Which share of Ca replaced by Sr gives Ca (fcc) a density of states near the Fermi level of 1.279 states/eV per atom? The tolerance is 0.002 states/eV per atom. Runs with PBE in Quantum ESPRESSO 7.5 settle this. The permitted settings are 0, 25, 50, 75 and 100 %. Runs at other settings are not possible.

A first calculation at 25 % yields 1.221 states/eV per atom.

This falls short of the target. A second setting is tried to see the trend. At 0 % the result is 1.176 states/eV per atom.

The last two runs define a straight line. It meets the target at about 57 %. At 50 %, the nearest setting, the value is 1.252 states/eV per atom.

A straight line through the last two runs reaches the target at about 68 %. The nearest available setting is 75 %. It gives 1.274 states/eV per atom.

The last step went the right way but not far enough. The next run is further on, at 100 %. It gives 1.278 states/eV per atom.

The result matches the target of 1.279 states/eV per atom within the tolerance. The search stops after five runs.